### Step by step: choosing the strain along [010] under uniaxial stress for a wanted density in Ta2PdS6 (C2/m)

Suppose we need the density of Ta2PdS6 (C2/m) to be 6.47 g/cm³, to within 0.01 g/cm³. At which strain along [010] under uniaxial stress does that happen? Calculations with PBE+D3(BJ) in VASP 6.6.1 can tell us. You cannot pick any value you like here. Runs are possible at -1.5, 0, +1.5 and +3 %, and at no other settings.

As a first run, we take 0 %. This gives 6.53 g/cm³.

So far the value is too high. Since stretching a crystal usually lowers its density, the next setting should lie on the side this points to, so we try +1.5 %. It gives 6.47 g/cm³. We are now within the tolerance, which ends the search after two runs.